The question was at which strain along [100] under uniaxial stress the density of Pb2TeS (P4/mmm) reaches 7.517 g/cm³, within 0.005 g/cm³. We answered it with PBE calculations in VASP 6.6.1. The possible settings were -1.5, -0.75, 0, +0.75 and +1.5 %, and runs were restricted to these.

The first run, at 0 %, gave 7.532 g/cm³. Because stretching a crystal usually lowers its density and the last result was too high, the next setting followed directly: +1.5 %. Its run gave 7.487 g/cm³. From a linear estimate through the last two runs, the target lay at about +0.50 %. We ran the nearest available setting, +0.75 %, and got 7.509 g/cm³. We found no setting that hit 7.517 g/cm³ within the tolerance. The neighbouring settings 0 % and +0.75 % fell on either side of it, and the closer result came from +0.75 %, at 7.509 g/cm³. A straight line through both results crossed the target near +0.49 %.